At what biaxial strain in the (001) plane does BeSO4 (I-4) reach a strain normal to the plane of 1.4 %, within 0.1 %? I worked it out with LDA calculations in VASP. The only settings I can do runs at are -2.4, -1.2, +1.2 and +2.4 %.

At -1.2 % the first calculation gives 0.7 %. So far the value is too low. We know that a crystal that is stretched in a plane usually gets thinner across it, so the next setting I tried was -2.4 %. It gave 1.4 %. That is within the tolerance, so I stopped there.